## Search over pressure for a target lattice parameter a in GaCuSe2 (I-42d)

At which pressure does the lattice parameter a of GaCuSe2 (I-42d) come to 5.6701 Å, within 0.0070 Å? Calculations with SevenNet-l3i5 in SevenNet are used to answer this. Runs are possible at 0, 2, 4 and 6 GPa only, so the answer has to be one of these settings.

A first run is made at 6 GPa and gives 5.5183 Å. So far the result is too low, and because pressure usually shortens the lattice parameters, the search moves to 2 GPa. There the calculation gives 5.6105 Å.

The last two runs, joined by a straight line, point to about -0.6 GPa. The run is made at 0 GPa, the nearest available setting, with a result of 5.6675 Å. This is within the tolerance, and the search ends after three runs.